**Screening crystals that contain strontium by transverse speed of sound**

The question is which of 12 crystals that contain strontium has a transverse speed of sound of 2.657 km/s, within 0.040 km/s. The transverse speed of sound is calculated with PET-OMAD-S+D3(BJ) in UPET, one candidate at a time. The table below gives the known mean atomic mass of every candidate.

```
candidate                  mean atomic mass (u)
Sr4SeS3 (Pm-3m)                              66
SrS (rock salt)                              60
SrCaAsBr (P4/mmm)                            71
SrSe (rock salt)                             83
Sr4Se3S (Pm-3m)                              77
SrCaPBr (P4/mmm)                             60
Na4SrCaV8O24 (P422)                          27
SrCl2 (fluorite)                             53
BaSrZnMoO6 (F-43m)                           48
NaSrIn3P4 (P-43m)                            64
Sr2Ca2AsPBr2 (I4/mmm)                        65
SrSnO3 (cubic perovskite)                    51
```

Among crystals that contain strontium, a higher mean atomic mass usually goes with a lower transverse speed of sound. The search uses this to pick the next candidate.

For Na4SrCaV8O24, the first candidate, the transverse speed of sound is 2.912 km/s. This lies above the target. Next is BaSrZnMoO6, whose mean atomic mass is higher, at 48 u. Its result is 3.254 km/s. BaSrZnMoO6 did not follow the tendency. Its result is further from the target. The mean atomic mass is not the whole story, and the search goes on. Since the result is too high, Sr2Ca2AsPBr2 comes next. Its mean atomic mass of 65 u is higher. The calculation gives 2.634 km/s. This crystal reaches 2.657 km/s within the tolerance. The search stops here.